Tuning the maximum zone-centre phonon frequency without LO shift of ZnS (zinc blende) by biaxial strain in the (001) plane

This search finds the biaxial strain in the (001) plane for which ZnS (zinc blende) reaches a maximum zone-centre phonon frequency without LO shift of 237.24 cm⁻¹, with a tolerance of 0.50 cm⁻¹. Runs use SevenNet-0 in SevenNet. The answer must come from runs at -1.2, 0, +1.2 and +2.4 %, since these are the only settings that can be computed.

A first calculation at 0 % yields 233.29 cm⁻¹. The first value was too low. A run at -1.2 %, made to find the direction, gives 237.10 cm⁻¹. This meets the target: -1.2 % gives 237.10 cm⁻¹, after two runs.